This search aimed to find the pressure that brings the band gap of Sr2ZrSnO6 (Amm2) to 2.636 eV, within 0.030 eV. All runs used PBE in VASP. Calculations could be set up at 0, 2, 4 and 8 GPa and at no other settings.

The search began at 8 GPa. The result was 2.920 eV. After the first run at the end of the range gave too high a value, the only settings left were on one side of it. We ran 4 GPa next. The result was 2.648 eV. The value was within the tolerance, so we stopped after two runs.